# Effect of pressure on the Fermi velocity of Sb (Pm-3m), with a target value in view

The aim is to find the pressure at which Sb (Pm-3m) has a Fermi velocity of 16.04 ×10⁵ m/s, to within 0.01 ×10⁵ m/s. I use PBE in ABINIT. Runs are available at 0, 0.5, 1 and 1.5 GPa and at no other settings.

Run one, at 0 GPa: 15.90 ×10⁵ m/s. My first run used the setting at one end of the range, and its result came out too low. That leaves only settings on one side, so I ran 0.5 GPa next, which gives 15.98 ×10⁵ m/s. Drawing a straight line through the last two results puts the target near 0.87 GPa. At 1 GPa, the nearest setting, I obtain 16.04 ×10⁵ m/s. This result lies within the tolerance of the target, and I stop after three runs.